At which strain along [0001] under uniaxial stress does the minimum direct gap of GaAlAs2 (P3m1) come to 0.587 eV, within 0.008 eV? This is determined with WC in ABINIT 10.8.3. Relaxation of the structures had been carried out beforehand with PBEsol. No settings other than 0, +1.2, +2.4 and +3.6 % were considered in the runs.

The first calculation, at 0 %, results in 0.621 eV. The first run was made at the extreme setting and gave a value that is too high, so only settings on one side remain. The next run, at +1.2 %, gives 0.592 eV. With this, the tolerance is satisfied. In total, two runs were made.